Setting thickness of a film with (110) faces to obtain a target band gap for ZnO (zinc blende)

The aim was to find the thickness of a film with (110) faces at which the band gap of ZnO (zinc blende) reached 1.36 eV, within 0.02 eV. Calculations with PBEsol+D3 in SIESTA were used to answer this. The set of settings at which runs could be made was restricted to 4.8, 6.4, 8.1 and 9.7 Å.

A first calculation was made at 4.8 Å. The result was 1.75 eV.

A value that was too high came from the first run, which had used the setting at the end of the range. The search therefore continued with 6.4 Å on the only side left, and this run gave 1.60 eV.

The change was in the right direction but too small. A run further on, at 8.1 Å, gave 1.46 eV.

The last step had gone the right way but not far enough, so the next run was made at 9.7 Å, further on. It gave 1.37 eV.

This met the tolerance, and no further runs were needed. In total, four runs were made.